The search concerned Pd3Se2 (R32): at which pressure would its mean nearest-neighbour distance be 2.479 Å, within 0.003 Å? It was carried out with PBEsol in the unnamed plane-wave code. Calculations could be performed at 0, 2.5, 5, 7.5 and 10 GPa, and at these settings alone.

The search began at 0 GPa, where the value came out at 2.514 Å.
So far the result had been too high. It is known that pressure usually brings the atoms closer together. The search therefore moved to 5 GPa, and this gave 2.477 Å.
The result was therefore close enough to the target of 2.479 Å, and no further runs were made.